The target is a lattice parameter a of 5.5560 Å ± 0.0080 Å for GeBiSbSe4 (I-4m2). The required pressure is found from PBEsol runs in the unnamed code. Calculations are available only at 0, 1.5, 3, 4.5 and 6 GPa.

We begin at 0 GPa and obtain 5.7107 Å.

The current value is too high, and pressure usually shortens the lattice parameters. The search therefore moves to 1.5 GPa, with 5.6669 Å.

The linear estimate is about 5.3 GPa. Its nearest available setting, 6 GPa, returns 5.5588 Å.

The result lies within tolerance, so the search stops after three runs.